Si3Ge (P2/m): finding the biaxial strain in the (100) plane that gives the wanted volume per atom

Which biaxial strain in the (100) plane brings the volume per atom of Si3Ge (P2/m) to 20.1 Å³, give or take 0.1 Å³? The calculations below, done with PBEsol in the unnamed plane-wave code, settle it. As for the grid, it covers -2.4, -1.6, -0.8 and 0 % and nothing in between, since no other settings could be run.

Starting at 0 %, the result is 20.6 Å³. Here the physics helps: stretching a crystal usually gives it more volume. With the current value too high, the search moves to -0.8 %, giving 20.4 Å³.

Right direction, not far enough. Going further to -1.6 % gives 20.1 Å³. With that, the target is met within tolerance and no further runs are needed.

Below is each run mentioned above, listed in the order it was made.

| strain (%) | volume per atom (Å³) |
|---|---|
| 0 | 20.6 |
| -0.8 | 20.4 |
| -1.6 | 20.1 |